Calculations with r2SCAN+rVV10 in VASP are performed on one candidate at a time to find which of 11 single layers has an effective hole mass of 2.093 mₑ, within 0.020 mₑ. The crystal structures had previously been relaxed with PBEsol.

Earlier calculations provide the band gap for each candidate, as summarized below.

```
candidate  band gap (eV)
ZrTi2S6             0.50
B2SeC               0.81
GeTe                0.60
BiSbTe3             1.05
Mo3TeS5             1.76
BiSbS3              0.98
GeS                 1.54
GaTe                1.85
B2CS                1.72
B6SeC3S2            1.52
ZrSn2S6             1.32
```

Earlier results for single layers show that those with a larger band gap mostly have a larger effective hole mass. This trend was used to guide the choice of candidates.

A value of 0.358 mₑ is found for the first candidate, B6SeC3S2. The result lies below the target. Accordingly, GaTe, whose band gap of 1.85 eV is larger, is calculated next and gives 2.099 mₑ. This crystal meets the target within the tolerance and is thus the one being looked for.